Looking through silver-doped crystals for a given substitution energy

Among 9 silver-doped crystals, I searched for one with a substitution energy of 3.176 eV, within 0.200 eV. The calculations used r2SCAN+D3(BJ) in the unnamed code, one candidate per run.

The distance to the site's neighbours of every candidate is already known from earlier calculations. I have listed them below.

| candidate | crystal structure | defect | mean distance to neighbours (Å) |
|---|---|---|---|
| MgGeP2 | I-42d | Ag-doped, cell of 40 atoms | 2.48 |
| Mg3Zn5O8 | Cm | Ag-doped, cell of 32 atoms | 2.20 |
| ThAl2Au2 | P4/nmm | Ag-doped, cell of 30 atoms | 2.56 |
| GaN | zinc blende | Ag-doped, cell of 32 atoms | 2.17 |
| Ba2MgGa7 | P-4m2 | Ag-doped, cell of 40 atoms | 2.65 |
| HgS | zinc blende | Ag-doped, cell of 54 atoms | 2.50 |
| Cd3Cu2Sn3O8 | C2 | Ag-doped, cell of 32 atoms | 2.76 |
| Al2O3 | R-3c | Ag-doped, cell of 70 atoms | 2.10 |
| Zn2In2S5 | R3m | Ag-doped, cell of 36 atoms | 2.47 |

For silver-doped crystals, earlier results link the two properties in opposite directions. Those with a larger distance to the site's neighbours mostly have a lower substitution energy. I picked candidates on that basis.

The search began with Ag-doped HgS. That gives 0.824 eV. The result is below the target. I moved to a crystal with a smaller distance to the site's neighbours, Ag-doped Mg3Zn5O8 with 2.20 Å. It comes out at 4.287 eV. The value is too high. Next came Ag-doped Zn2In2S5, with a larger distance to the site's neighbours of 2.47 Å. That gives 1.601 eV. I stopped the search after three runs without a match. We were aiming for 3.176 eV. The results and the search rule put the wanted distance to the site's neighbours between 2.20 Å and 2.47 Å. No candidate left untried has a distance to the site's neighbours in that window. The closest was Ag-doped Mg3Zn5O8, with 4.287 eV.